# Finding the pressure that gives SrTi2SnO6 (P4/mmm) a chosen lattice parameter c

We want to find the pressure at which SrTi2SnO6 (P4/mmm) has a lattice parameter c of 7.759 Å, within 0.003 Å. To find it, we use calculations with PBEsol, carried out in Quantum ESPRESSO. Calculations are available only at the following settings: 0, 1.5, 3 and 4.5 GPa.

The search begins at 1.5 GPa, where the result is 7.779 Å. The value so far is too high. Since pressure usually shortens the lattice parameters, the next setting should lie on the side this indicates, so we try 3 GPa. It gives 7.759 Å. This is within the tolerance of the target, so the search ends here.